Target: a maximum zone-centre phonon frequency without LO shift of 394 cm⁻¹ ± 10 cm⁻¹. Candidates: 9 crystals that contain phosphorus. Method: PET-OMAD-S, UPET, one candidate per run.

For each candidate the mean atomic mass is known in advance. The table gives these values.

```json
[
  {"candidate": "InPt2P", "structure": "Pmn2_1", "mean atomic mass (u)": 134.0},
  {"candidate": "Al2InSbP2", "structure": "I-4m2", "mean atomic mass (u)": 58.7},
  {"candidate": "Si5Ge7P16", "structure": "P1", "mean atomic mass (u)": 40.9},
  {"candidate": "Ga6AsPN4", "structure": "P3m1", "mean atomic mass (u)": 48.4},
  {"candidate": "AlGaIn2P4", "structure": "Pmm2", "mean atomic mass (u)": 56.3},
  {"candidate": "Al2InBP4", "structure": "P3m1", "mean atomic mass (u)": 37.9},
  {"candidate": "Al3In3As5P", "structure": "P3m1", "mean atomic mass (u)": 69.2},
  {"candidate": "AlSbPN", "structure": "R3m", "mean atomic mass (u)": 48.4},
  {"candidate": "Cd2SiSnP4", "structure": "I-4", "mean atomic mass (u)": 61.9}
]
```

Within crystals that contain phosphorus, the mean atomic mass and the maximum zone-centre phonon frequency without LO shift have so far tended to move in opposite directions, those with a higher mean atomic mass mostly having a lower maximum zone-centre phonon frequency without LO shift. This informs the selection.

The first candidate is Al2InBP4, and its maximum zone-centre phonon frequency without LO shift comes out at 675 cm⁻¹.

Too high. Moving to a higher mean atomic mass, the search takes InPt2P, whose mean atomic mass is 134.0 u, and obtains 400 cm⁻¹.

That identifies the crystal in question, and the search stops here.